# Tuning the volume per atom of SrTiO3 (cubic perovskite) by strain along [111] under uniaxial stress

The question is which strain along [111] under uniaxial stress brings the volume per atom of SrTiO3 (cubic perovskite) to 12.19 Å³, within 0.01 Å³. Each run uses rigid-ion Morse in LAMMPS. Available settings for runs: 0, +0.8, +1.6 and +2.4 %, and none in between.

The first run, at +2.4 %, gives 12.25 Å³. It is known that stretching a crystal usually gives it more volume. With the current value too high, the next setting is +1.6 %, giving 12.19 Å³. This is within tolerance of the target, 12.19 Å³, and the search ends after two runs.